## Adjusting the share of Sn replaced by Ge to obtain the required mean nearest-neighbour distance in Sn3N4 (I-43d)

For Sn3N4 (I-43d), the share of Sn replaced by Ge is sought at which the mean nearest-neighbour distance equals 1.848 Å within 0.003 Å. The search uses PBEsol as implemented in the unnamed code. The available runs are restricted to 0, 33.3, 66.7, 83.3 and 100 %.

Run one is made at 66.7 % and gives 1.882 Å.

Too high so far. A second run, needed to establish the direction, is made at 0 % and returns 2.058 Å.

Fitting a straight line to the last two results puts the target at roughly 80 %. The closest setting that can be used is 83.3 %, and it gives 1.857 Å.

Still short of the target, though heading the right way, so the next run goes on to 100 %. The result is 1.849 Å.

The result is within tolerance, which concludes the search.